The aim was a minimum direct gap of 1.047 eV for PbTe (rock salt), within 0.005 eV, by adjusting the pressure. All runs were r2SCAN calculations in VASP. I should mention that I'm limited to 0, 0.5, 1 and 2 GPa, and runs at any other setting aren't possible.

Starting at 0.5 GPa, I obtained 1.070 eV. Since the result is above the target and one run says nothing about the direction, I ran a second calculation at 0 GPa, which came to 1.094 eV. Going by a straight line through the two most recent runs, the target should lie near 0.98 GPa. I used the nearest available setting, 1 GPa, which gave 1.047 eV. That falls within the tolerance, so no further runs were needed.

All the runs are set out below in chronological order.

| pressure (GPa) | minimum direct gap (eV) |
|---|---|
| 0.5 | 1.070 |
| 0 | 1.094 |
| 1 | 1.047 |